Task: find the biaxial strain in the (100) plane that gave ThNi2P2 (P4/nmm) a mean nearest-neighbour distance of 2.4467 Å, to within 0.0009 Å. The calculations were done with r2SCAN in the unnamed plane-wave code. Runs could be carried out only at 0, +0.75, +1.5 and +2.25 %, so the search was restricted to these settings.

The first run, at 0 %, gave 2.4540 Å.

With the first run at the end of the available range and its result too high, every remaining candidate lay on one side. We took +0.75 % next and obtained 2.4494 Å.

Treating the last two results as lying on a straight line gave an estimate of about +1.19 %, so the next run was made at +1.5 %, yielding 2.4450 Å.

Between +0.75 % and +1.5 % there were no further settings to try. The target, 2.4467 Å, lay between their results, and both missed it by more than the tolerance. The closest result was 2.4450 Å, from +1.5 %. A linear interpolation reached the target at about +1.21 %.